The task is to find out at which pressure the static permittivity of K2BrCl (P4/mmm) equals 4.3, within 0.1, using calculations with PBE in VASP 6.6.1. Only the settings 0, 1.5, 3 and 4.5 GPa can be used for the runs, so we have to pick from this list.

We start at 0 GPa and get 6.1. Here is what we know so far: the first run used the end of the range, and its value is too high. The remaining settings all lie on one side of it. Trying 3 GPa next, we get 4.6. The value moved towards the target but did not reach it, so we continue to 4.5 GPa and get 4.3. This result is within the tolerance, and we are done after three runs.